# Finding the pressure at which La2TiFeS6 (Fm-3m) reaches a target lattice parameter a

The lattice parameter a of La2TiFeS6 (Fm-3m) depends on the pressure. Runs with PET-OMAD-S in UPET are used to find where it comes to 9.07 Å, within 0.01 Å. Runs can only be done at 0, 1.5, 3, 4.5 and 6 GPa. Nothing in between is available.

The first run, at 0 GPa, gives 9.12 Å. We know that pressure usually shortens the lattice parameters. With the value so far too high, the next setting to try is 1.5 GPa. It gives 9.07 Å. This meets the tolerance, which ends the search after two runs.